The aim of this part of the work was to locate the strain along [001] under uniaxial stress for which the mean nearest-neighbour distance of ZrHfO4 (P-4m2) equals 2.061 Å within a tolerance of 0.001 Å. The calculations were carried out with PET-MAD-S 1.6 in UPET. Since runs are possible only at 0, +1.2, +2.4 and +3.6 %, the answer is restricted to these values.

Starting at 0 %, we obtain 2.065 Å. With the first run at the edge of the range giving too high a value, the search could continue in one direction only, and the run at +2.4 % then gave 2.057 Å. A straight line through the last two results reaches the target at about +1.2 %. The nearest available setting is +1.2 %, which gives 2.061 Å. The result is thus within the tolerance, and the search concluded after three runs in total.

The following table reports each of these runs in turn, following the order in which they were performed.

```
strain (%)  mean nearest-neighbour distance (Å)
0                                         2.065
2.4                                       2.057
1.2                                       2.061
```